### Finding the biaxial strain in the (001) plane that gives RbLuCd6 (C2/m) the right density

This search looks for the biaxial strain in the (001) plane that brings the density of RbLuCd6 (C2/m) to 7.973 g/cm³, to within 0.007 g/cm³, using LDA in GPAW 26.7.0. Because runs can only be performed at -1, -0.5, 0, +0.5 and +1 %, the question comes down to choosing among these settings.

At 0 %, the opening run comes out at 7.909 g/cm³.

It is known that stretching a crystal usually lowers its density. Since the value found so far is too low, the search shifts accordingly to -0.5 %, where the result is 7.948 g/cm³.

On a linear estimate, the target lies at about -0.82 %. The nearest setting that can be used is -1 %, and it gives 7.973 g/cm³.

With that, the target of 7.973 g/cm³ is met within the tolerance, and three runs turned out to be enough.